# Screening of crystals that contain magnesium for a target density of states near the Fermi level

Calculations with vdW-DF in SIESTA were run one candidate at a time to find which of 10 crystals that contain magnesium gives a density of states near the Fermi level of 0.41 states/eV per atom within 0.01 states/eV per atom.

Values of volume per atom for all candidates, taken from previous calculations, were as follows.

```
candidate,structure,volume per atom (Å³)
SrMg3,Fm-3m,29.00
LiMgH2,P4/mmm,12.41
LaMg3,Fm-3m,27.08
Li2Mg,cubic Laves,20.10
MgZn2,cubic Laves,16.92
LiMg,P4/mmm,20.72
YMg3,Fm-3m,24.92
CaMg3,Fm-3m,26.43
MgH2,fluorite,9.15
MgTaO3,cubic perovskite,13.01
```

The choice was guided by earlier results for crystals that contain magnesium, among which a larger volume per atom mostly went with a higher density of states near the Fermi level.

The first candidate was MgZn2, with a density of states near the Fermi level of 0.24 states/eV per atom. Too low. The next candidate, YMg3, had a larger volume per atom (24.92 Å³) and gave 0.47 states/eV per atom. By linear estimate, the target corresponded to a volume per atom of about 22.83 Å³. LiMg was the closest remaining match at 20.72 Å³ and gave 0.41 states/eV per atom. The requirement was met, and no further crystals were examined.